At which biaxial strain in the (0001) plane does the density of MgZnO2 (R-3m) come to 5.37 g/cm³, within 0.02 g/cm³? Calculations with PBEsol in VASP 6.6.1 are used to answer this. Calculations are available only at the following settings: -2.4, -1.2, 0, +1.2 and +2.4 %.

The first setting tried is −2.4 %, and the value there is 5.48 g/cm³. Because stretching a crystal usually lowers its density, a value that is too high points the search towards −1.2 %, where the result is 5.38 g/cm³. This is within the tolerance, and the search ends after two runs.